## Finding the biaxial strain in the (0001) plane at which Ga6TeSe3S2 (P321) reaches a chosen minimum direct gap

The aim here is to find the biaxial strain in the (0001) plane at which the minimum direct gap of Ga6TeSe3S2 (P321) reaches 1.68 eV, within 0.02 eV. This is done with calculations using PBE+D3(BJ) in GPAW 26.7.0. It should be kept in mind that runs are possible only at -3.6, -2.4, -1.2 and 0 %.

The search starts at 0 %, where the result is 1.02 eV.
Since the first result was too low and it came from the setting at the very end of the range, the search had to move in the only direction left. This led to −1.2 %, which gave 1.32 eV.
From the last two runs, a straight line would reach the target near −2.6 %. Since the nearest available setting is −2.4 %, the next run uses it and gives 1.62 eV.
This moved in the right direction, but not by enough. A run further on, at −3.6 %, gives 1.67 eV.
With this value inside the tolerance, the search is finished.